For Ta4MnS8 (P6_3/mmc), the aim is to find the biaxial strain in the (0001) plane at which the maximum atomic spin moment comes to 3.899 μB, within 0.007 μB, using PBE calculations in VASP 6.6.1. Only the settings -1.2, 0, +1.2 and +2.4 % were available for the runs.

Starting at 0 %, the calculation gives 3.887 μB. The value is too low. Which way to move is not yet known from one run, so -1.2 % is tried next and gives 3.847 μB. Moving away from the target means the other side must be tried, so a run is made at +2.4 %, which yields 3.951 μB. The results at 0 % and +2.4 % lie on either side of the target. A run at +1.2 %, between them, yields 3.920 μB. Neither of the adjacent settings 0 % and +1.2 % meets the tolerance, although the target of 3.899 μB lies between their results. The closest result belongs to 0 %, with 3.887 μB. A linear estimate between the two puts the crossing at roughly +0.4 %.